Among 10 crystals that contain iron, one with a net spin moment per atom of 0.6 μB is sought. The tolerance is 0.1 μB. Candidates are calculated one after another with PW91 in VASP. The crystal structures had been relaxed with PBE before these calculations.

Previous calculations provide the density of states near the Fermi level of all candidates. The table below lists them.

```
candidate           DOS within 0.2 eV of the Fermi level (states/eV per atom)
FeNi2Ir (Pmm2)                                                           1.27
ZnFeNiAg (Pmm2)                                                          0.84
Fe2Co3Ni2 (I4mm)                                                         1.02
Fe4Co3 (R-3m)                                                            1.24
Fe2GeP (P-6m2)                                                           0.67
FeB (Pnma)                                                               0.82
V3Ga2Fe3N2 (P-4m2)                                                       0.80
ZnFeNiAu (Pmm2)                                                          0.91
FeNi (C2/m)                                                              0.96
Fe2SbP (P-6m2)                                                           0.94
```

The choice of candidates is guided by earlier results. For crystals that contain iron, those with a higher density of states near the Fermi level mostly have a larger net spin moment per atom.

1. Candidate 1 is Fe2Co3Ni2, with a net spin moment per atom of 1.6 μB.
2. The value is above the target. The next candidate should have a lower density of states near the Fermi level. Fe2GeP has 0.67 states/eV per atom, and it gives 0.6 μB.

This is within the tolerance. This crystal is the one sought.